Goal: a formation energy of -0.4222 eV/atom, within 0.0300 eV/atom, among 11 crystals that contain vanadium. Method MS-PBEl, program VASP, one crystal per run. Volume per atom for each candidate, from earlier calculations:

```
candidate	volume per atom (Å³)
V3Al2WC2 (P3m1)	12.3
V3Ga2WC2 (P3m1)	12.2
V6SnSb (Pm-3)	15.0
Ta2VCN2 (Pm)	10.9
Ta2VN3 (R32)	10.1
V2GaC (R-3m)	11.9
Ti2VSi2 (P4/mbm)	14.6
V6SnPb (Pm-3)	15.4
V2Si3Ge (Amm2)	13.1
V2In (I4/mmm)	15.9
TaVAl6 (P4/mmm)	15.3
```

Guide for the search: in earlier results for crystals that contain vanadium, formation energy mostly rises with volume per atom, a larger volume per atom going with a higher formation energy.

Start with TaVAl6: -0.3028 eV/atom.

Above target, so smaller volume per atom next: V6SnSb, volume per atom 15.0 Å³, gives -0.2295 eV/atom.

Away from the target with V6SnSb, contrary to what volume per atom suggested. Continuing the search. To lower the result, the search moves to a smaller volume per atom: V2Si3Ge, with 13.1 Å³, gives -0.2980 eV/atom.

Too high, so the search moves to a smaller volume per atom. V3Al2WC2, with 12.3 Å³, gives -0.4119 eV/atom.

This is the crystal sought. Search closed.